At which pressure does the density of ZnSn2Pb3S6 (P4mm) reach 6.39 g/cm³, within 0.01 g/cm³? We answer this with r2SCAN calculations in VASP 6.6.1. Only the settings 0, 0.5, 1 and 1.5 GPa are available for runs.

Starting at 0 GPa, the calculation gives 6.19 g/cm³. The value so far is too low. Since pressure raises the density, the search moves to 1 GPa, which gives 6.33 g/cm³. The last two runs, joined by a straight line, point to roughly 1.43 GPa. At 1.5 GPa, the nearest available setting, the result is 6.39 g/cm³. With the result inside the tolerance around the target of 6.39 g/cm³, the search finishes after three runs.